**Finding the biaxial strain in the (001) plane that gives ScPO4 (I4_1/amd) a chosen strain normal to the plane**

For ScPO4 (I4_1/amd), the task is to find the biaxial strain in the (001) plane at which the strain normal to the plane equals -0.457 % to within 0.050 %. The runs below are PBEsol calculations done in VASP. You may choose only among -1, -0.5, +0.5 and +1 %, since no other settings can be run.

The search begins with a run at +1 %, which gives -0.563 %. To correct a value that is too low, we use the fact that a crystal that is stretched in a plane usually gets thinner across it. This leads to +0.5 %, and the run gives -0.290 %. The target -0.457 % lies between the results for +0.5 % and +1 %, which are neighbouring settings, but neither result is within the tolerance. The closest is +1 %, with -0.563 %. A straight line between the two results reaches the target at about +0.81 %.